**Which of the crystals that contain niobium has the wanted longitudinal speed of sound**

The task is to pick from 13 crystals that contain niobium one whose longitudinal speed of sound is 4.90 km/s, to within 0.20 km/s. I run PBEsol calculations in VASP for one candidate after another. Earlier calculations give the mean nearest-neighbour distance of each candidate, as listed below.

| candidate | structure | mean nearest-neighbour distance (Å) |
|---|---|---|
| Na2NbVO6 | Fm-3m | 2.0413 |
| Nb2VCN2 | I4/mmm | 2.0999 |
| ZrNbCN | P4/mmm | 2.2438 |
| NbAg3Te3Se | R3m | 2.5981 |
| LiNbO3 | cubic perovskite | 2.1244 |
| TaNbO4 | Pmmm | 2.0101 |
| NbPtSi | half-Heusler | 2.5743 |
| NbTeF2 | P4/mmm | 2.1884 |
| ZrNbC2 | P-3m1 | 2.2984 |
| NbW3 | Fm-3m | 2.7527 |
| Ta3Nb | Fm-3m | 2.8397 |
| TaNbC2 | Pmm2 | 2.2534 |
| TaNbW2 | F-43m | 2.7759 |

I choose using a trend from earlier results for crystals that contain niobium: where the mean nearest-neighbour distance is larger, the longitudinal speed of sound is mostly lower. I start with ZrNbCN, whose longitudinal speed of sound comes out as 8.40 km/s. The result is above the target. Next I try TaNbW2, whose mean nearest-neighbour distance is larger (2.7759 Å), and obtain 4.76 km/s. That matches the target of 4.90 km/s within the tolerance, so I stop here.